We look for a c-axis phonon-limited resistivity at 300 K of 8.8 μΩ cm, within 0.5 μΩ cm, among 9 crystals of space group I4/mmm. Each candidate gets its own PBEsol calculation in the unnamed code. The table lists the Drude plasma energy of each candidate from earlier calculations.

```
candidate  Drude plasma energy (eV)
NbNi2Si2                      3.619
Nb2Mo                         7.803
InAu2                         8.198
TaNi2Si2                      4.014
AlCuPt2                       6.805
Au2Sn                         7.289
Al4CuW                        4.413
In                           10.564
Al4CuMo                       4.279
```

For crystals of space group I4/mmm, Drude plasma energy and c-axis phonon-limited resistivity at 300 K mostly move in opposite directions in earlier results. A higher Drude plasma energy thus points to a lower c-axis phonon-limited resistivity at 300 K. This rule is limited to crystals of space group I4/mmm.

We start with In, which gives 7.7 μΩ cm. Too low. Next comes InAu2, whose Drude plasma energy is lower at 8.198 eV. Its result is 8.2 μΩ cm. The value falls short. A lower Drude plasma energy should help, so Nb2Mo (7.803 eV) is next. It gives 9.8 μΩ cm. The search ends without a match. The results so far and the search rule place the wanted Drude plasma energy between 7.803 eV and 8.198 eV. None of the untried candidates falls in that range. The closest result was 8.2 μΩ cm, for InAu2.